For C (diamond) I looked for the share of C replaced by Si that gives a density of 3.5 g/cm³, accepting a deviation of up to 0.1 g/cm³. The calculations were done with PBE in CP2K. Runs are available only at 0, 25, 62.5, 75 and 100 %.

At 62.5 % the result is 2.9 g/cm³. The value is below the target. With only one point I cannot tell which way to move, so I ran a second calculation at 75 %, which gives 2.7 g/cm³. From the last two runs, a linear estimate points to about 25 %, so I chose 25 % as the nearest available setting. It gives 3.3 g/cm³. A straight line through the last two runs reaches the target at about 8 %. The nearest available setting is 0 %, which gives 3.5 g/cm³. That meets the target within tolerance. I ended the search after four runs.